### Selecting from crystals of three elements a crystal with a required density

The target is a density of 5.777 g/cm³, within 0.100 g/cm³, among 11 crystals of three elements. Calculations with PBE in VASP were done for one candidate at a time.

The table below gives the mean atomic mass of every candidate, which was known beforehand.

```
candidate,mean atomic mass (u)
ScGaN2 (Pmmn),36
Sc2ZnO4 (spinel),31
In5SbP4 (Imm2),82
GaIn2P3 (Cm),65
GdCuAs2 (P4/nmm),93
SrIn2As2 (P6_3/mmc),93
GaInSe2 (P4/mmm),86
In6Bi5Sb (Pmm2),155
AlRuN (P4/nmm),47
MgB2C2 (P-3m1),14
CsCdBr3 (P6_3/mmc),97
```

The choice of candidates was guided by earlier results for crystals of three elements, in which a higher mean atomic mass is mostly accompanied by a higher density.

1. The first candidate is GdCuAs2, and its density comes out as 7.978 g/cm³.
2. As this is too high, a crystal with a lower mean atomic mass was needed, and ScGaN2, at 36 u, gives 5.542 g/cm³.
3. A linear estimate based on the last two results suggests a mean atomic mass of about 41 u. Of the remaining crystals, AlRuN (47 u) lies nearest to this, and its result is 5.822 g/cm³.

This is close enough to 5.777 g/cm³ to meet the tolerance, so this crystal is the one that was wanted.